### Finding the right effective hole mass among crystals that contain lanthanum

Among 9 crystals that contain lanthanum, one was sought with an effective hole mass of 0.533 mₑ, within 0.050 mₑ. The PBEsol calculations, run in VASP, took one candidate at a time. Below are the candidates together with their band gap, as found in earlier calculations.

```
candidate           band gap (eV)
LaBiO3 (P-3m1)              2.388
LaAlAg2O4 (C2/m)            1.478
LaCuSeO (P4/nmm)            1.439
Cs3LaLu2S6 (C2/m)           2.080
LaLuAl2O6 (P4/mmm)          3.156
LaScHf2O7 (C2)              4.101
La2MgHfO6 (R-3)             4.406
LaSc5Al2O12 (Cm)            3.863
La2Ti2O7 (Fd-3m)            2.869
```

Among crystals that contain lanthanum, a larger band gap had mostly gone together with a larger effective hole mass in earlier results. The search made use of this. LaSc5Al2O12 was calculated first. Its effective hole mass came to 2.186 mₑ. Too high, and the search moved to a smaller band gap, choosing LaCuSeO (1.439 eV), which gave 0.539 mₑ. This crystal met the target, and the search ended there.